Which of these 13 crystals of space group I-4 has a minimum direct gap of 2.813 eV, within 0.200 eV? I answered this with HSE06 calculations in VASP, one candidate after another. I list the volume per atom of each candidate here, as known from earlier calculations.

| candidate | volume per atom (Å³) |
|---|---|
| MgCuAgSiSe4 | 23.674 |
| ZnAgAsO4 | 15.238 |
| SiGeO4 | 15.806 |
| CuAgHgSiS4 | 20.931 |
| AlGaAg2S4 | 21.515 |
| Na2AlBSe4 | 22.977 |
| ZnAg2SiTe4 | 30.062 |
| AlGaAu2S4 | 21.035 |
| AlGaAg2Se4 | 24.924 |
| Ga4InSb4P | 27.965 |
| SiSnPb2P4 | 24.799 |
| MgCuAgSiS4 | 20.245 |
| Zn2AlPN4 | 10.382 |

For crystals of space group I-4, earlier results suggest that the minimum direct gap is mostly smaller when the volume per atom is larger. I pick the next candidate with this in mind.

1. The first run, on CuAgHgSiS4, gives 1.571 eV.
2. The value falls short, so the next candidate is SiGeO4, with the smaller volume per atom of 15.806 Å³. I get 6.852 eV.
3. Drawing a straight line through the two most recent results, the target corresponds to a volume per atom of roughly 19.726 Å³. Of the candidates left, MgCuAgSiS4 (20.245 Å³) is nearest, and its result is 2.770 eV.

So this is the one, found after three runs.